Calculations at the PET-OMat-S level in UPET were used to locate the biaxial strain in the (010) plane at which In3Cu2Au2Sn (Pmm2) attains a density of 10.19 g/cm³, to within 0.01 g/cm³. Runs can be carried out only at -2, -1, 0, +1 and +2 %, with no intermediate settings.

The first run, at 0 %, gives 10.05 g/cm³. It is known that stretching a crystal usually lowers its density. As the value reached so far is too low, the search moves to the side this points to, where −1 % gives 10.13 g/cm³.

From a straight line through the last two points, the target should lie at roughly −1.7 %. The run at −2 %, the nearest setting available, yields 10.19 g/cm³. This agrees with the target of 10.19 g/cm³ within the tolerance, and the search therefore ends here.